At which biaxial strain in the (001) plane does the strain normal to the plane of HfCo2Si2 (I4/mmm) reach 1.1 %, within 0.2 %? We answer this with PBEsol calculations in SIESTA. The choice is limited to -2.4, -1.2, +1.2 and +2.4 %, the only settings at which runs can be made.

A first run at +1.2 % gives -1.0 %. The current value is too low. Since a crystal that is stretched in a plane usually gets thinner across it, we choose -2.4 %, and the result is 1.9 %.

Draw a straight line through the last two results: it hits the target near -1.4 %. The nearest setting we can use is -1.2 %, and it gives 1.0 %. The result is within the tolerance, so no more runs are needed. The search took three runs.

The following table summarises each run in the order of calculation.

<table>
<tr><th>strain (%)</th><th>normal strain (%)</th></tr>
<tr><td>1.2</td><td>-1.0</td></tr>
<tr><td>-2.4</td><td>1.9</td></tr>
<tr><td>-1.2</td><td>1.0</td></tr>
</table>